Finding the biaxial strain in the (001) plane at which ZnSnP2 (I-42d) reaches a target minimum direct gap

The aim here is to find the biaxial strain in the (001) plane at which the minimum direct gap of ZnSnP2 (I-42d) equals 0.605 eV to within 0.010 eV. The calculations use PBEsol as implemented in GPAW 26.7.0. Calculations are available only at -1, 0, +1 and +2 %.

The first run, at 0 %, gives 0.811 eV. A value above the target after one run leaves the direction open, so the next run is placed at −1 %. The result is 0.813 eV.

The direction was wrong, so the setting is changed to +1 % on the other side. There the value is 0.715 eV. The direction was right, but the step fell short, so the search proceeds to +2 %. The result is 0.612 eV. With this result inside the tolerance, the search is complete.